### Candidates for a given minimum direct gap among crystals of space group P4mm

It is to be found which of 11 crystals of space group P4mm reaches a minimum direct gap of 3.864 eV to within 0.100 eV. For this, HSE06 calculations in VASP 6.6.1 are run on one candidate at a time. The crystal structures had been relaxed with PBE before these calculations were made. The mean atomic mass of each candidate is already known and is listed below.

| candidate | mean atomic mass (u) |
|---|---|
| NaSn2BiO6 | 56.54 |
| HfTi2Pb3O9 | 69.32 |
| TiPbSO2 | 63.83 |
| CaTiO3 | 27.19 |
| NaBiBr2F2 | 71.63 |
| PbZrO3 | 69.28 |
| SrTiO3 | 36.70 |
| MgTiO3 | 24.03 |
| La2SbClF2 | 78.84 |
| BaCa2AsP | 64.68 |
| Zn2PbAsP | 88.77 |

Earlier results for crystals of space group P4mm show that those with a higher mean atomic mass mostly have a smaller minimum direct gap. This trend is used to guide the choice of candidates.

1. A first calculation was made for La2SbClF2, giving 0.690 eV.
2. The value is too low. The search moves to a lower mean atomic mass. For CaTiO3, with 27.19 u, the result is 4.512 eV.
3. According to a straight line through the last two results, a mean atomic mass of about 35.95 u is needed. The nearest remaining candidate, SrTiO3 (36.70 u), gave 3.779 eV.

This crystal is therefore taken to be the one sought, and the search is concluded after three runs.